At which biaxial strain in the (11-20) plane would the minimum optical phonon frequency of AlP (wurtzite) come to 89.45 cm⁻¹, within 0.60 cm⁻¹? We answered this with WC runs in SIESTA 5.4.2. The search was limited to the settings for which runs were possible, namely -3.6, -2.4, -1.2 and 0 %.

At 0 %, the first result was 98.55 cm⁻¹. With the first run at one end of the range and its value too high, the remaining settings all lay on one side. We ran -2.4 % next and obtained 89.27 cm⁻¹. The value was within the tolerance, which ended the search.